## Locating the share of Al replaced by In at which AlSiCN (P3m1) attains a target bulk modulus

For AlSiCN (P3m1), the share of Al replaced by In required for a bulk modulus of 185.8 GPa within 2.0 GPa is located by successive PBEsol runs in VASP 6.6.1. Calculations are available only at the following settings: 0, 33.3, 66.7 and 100 %.

An initial run at 33.3 % gives 197.4 GPa.

Too high. To determine the trend, a second run is made at 0 %, yielding 209.6 GPa.

A linear fit to the two most recent results places the target near 65 %. At 66.7 %, the nearest setting available, the result is 184.7 GPa.

The target of 185.8 GPa is thus reached within tolerance after three runs.